The aim is to find the biaxial strain in the (001) plane that brings the in-plane stress of LaIrSi3 (I4mm) to 1.885 GPa, to within 0.400 GPa. Calculations use PBE in Quantum ESPRESSO. The available settings are -2, -1, +1 and +2 %, and runs are limited to these.

First, at -2 %: -4.676 GPa. Next comes +1 %, chosen because more stretching needs more tensile stress and the value so far is too low. This run gives 2.102 GPa. The target of 1.885 GPa is thus met within the tolerance after two runs. For exactly 1.885 GPa, interpolation between runs suggests about +0.90 %.